**Search of crystals of space group Imm2 that contain indium for a given formation energy**

Goal: among 12 crystals of space group Imm2 that contain indium, find one with a formation energy of -0.22 eV/atom, within 0.03 eV/atom. Formation energy is calculated one candidate at a time with PBE in VASP. For each candidate, volume per atom is already known from earlier calculations:

| candidate | volume per atom (Å³) |
|---|---|
| Ga4InSb5 | 31.26 |
| Y2Sc3In2N7 | 12.92 |
| AlGaInP3 | 22.59 |
| AlGaInSb3 | 32.20 |
| GaIn4Sb5 | 35.15 |
| Al4GaIn2N7 | 12.18 |
| In3SbP2 | 29.45 |
| EuAl2In2 | 24.93 |
| In7Sb4P3 | 31.92 |
| GaIn2Sb3 | 34.25 |
| AlGaInAs3 | 25.51 |
| GaIn2B2Sb5 | 26.93 |

Among crystals of space group Imm2 that contain indium, earlier results link a larger volume per atom to a higher formation energy in most cases. The search uses this to pick the next candidate.

Starting point GaIn4Sb5, result -0.12 eV/atom.

Result too high. Next candidate AlGaInSb3, volume per atom 32.20 Å³, smaller than before. Result -0.14 eV/atom.

A straight line through the last two results puts the target at a volume per atom of about 20.40 Å³. Closest remaining: AlGaInP3 (22.59 Å³), giving -0.41 eV/atom.

From a linear estimate, the target lies at a volume per atom of about 29.35 Å³. In3SbP2 has 29.45 Å³ and yields -0.17 eV/atom.

Straight-line estimate for volume per atom: 28.02 Å³. Of the remaining crystals, GaIn2B2Sb5 (26.93 Å³) comes closest. Result 0.22 eV/atom.

GaIn2B2Sb5 moves away from the target despite its volume per atom. The rule of thumb is only rough. Result too high. Next candidate EuAl2In2, volume per atom 24.93 Å³, smaller than before. Result -0.22 eV/atom.

The result is close enough to -0.22 eV/atom, so this crystal is the one. Search finished.